We search 11 crystals of space group Pm-3m for a mean nearest-neighbour distance of 3.094 Å within 0.030 Å, calculating each candidate separately with SevenNet-l3i5 in SevenNet. We already know the mean atomic mass of every candidate, as the following table shows.

| candidate | mean atomic mass (u) |
|---|---|
| TiAl3N4 | 23.1 |
| Ti3AlN | 36.9 |
| Hf3TiN4 | 79.9 |
| Sc3CdC | 51.9 |
| Sb | 121.8 |
| Zr3VN4 | 47.6 |
| Hf3InN4 | 88.3 |
| Co3InN | 61.1 |
| Mg3ZnSe4 | 56.8 |
| Mn3In4Ni8Re | 80.0 |
| ErRh3C | 97.6 |

The search draws on a trend from earlier results: crystals of space group Pm-3m with a higher mean atomic mass mostly have a larger mean nearest-neighbour distance.

1. The first candidate is Co3InN, with a mean nearest-neighbour distance of 2.086 Å.
2. The result falls short of the target. We pick ErRh3C, with a higher mean atomic mass of 97.6 u, and obtain 2.257 Å.
3. Too low, so we choose Sb, whose mean atomic mass is higher at 121.8 u. Its result is 3.109 Å.

This is the crystal the search looks for, so the search stops.